### Pressure as a means of setting the lattice parameter a of CoSi2 (fluorite)

We determine the pressure at which the lattice parameter a of CoSi2 (fluorite) reaches 5.22 Å to within 0.01 Å, using r2SCAN calculations in GPAW 26.7.0. The search is restricted to the discrete settings 0, 5, 10 and 15 GPa.

Starting at 0 GPa, we obtain 5.33 Å. The result to date is too high. It is established that pressure usually shortens the lattice parameters, so the search continues with 5 GPa, for which a value of 5.29 Å is obtained. A linear estimate from the two latest runs gives approximately 13.8 GPa. Running at the nearest available setting, 15 GPa, yields 5.22 Å. The target is reproduced within the tolerance, and the search terminates at this point.